For Ge2N2O (Cc), which strain along [010] under uniaxial stress brings the volume per atom to 13.33 Å³? We accept a result within 0.01 Å³. Calculations are done with WC, using SIESTA. Runs are possible only at -0.5, 0, +0.5 and +1 %.

The first run is at 0 %. It gives 13.37 Å³. The current result is too high. We know that stretching a crystal usually gives it more volume. So we move to -0.5 %. The result there is 13.33 Å³. This is within the tolerance. The search ends after two runs.